Which biaxial strain in the (001) plane gives Sc2BC2 (I4/mmm) a mean nearest-neighbour distance of 1.765 Å? We accept any result within 0.001 Å. To find out, we run MACE-MPA-0 calculations in MACE. Keep in mind that only a few settings are available. They are -0.75, 0, +0.75 and +1.5 %.

First we try -0.75 %. We obtain 1.773 Å. The first run sat at one end of the range of settings, and its result came out too high. That leaves settings on one side only. The next run, at +0.75 %, gives 1.768 Å.

A straight line through the two latest points crosses the target at roughly +1.65 %. So we go to +1.5 %, the nearest setting. This gives 1.765 Å. The result is close enough to the target of 1.765 Å. We can stop the search now.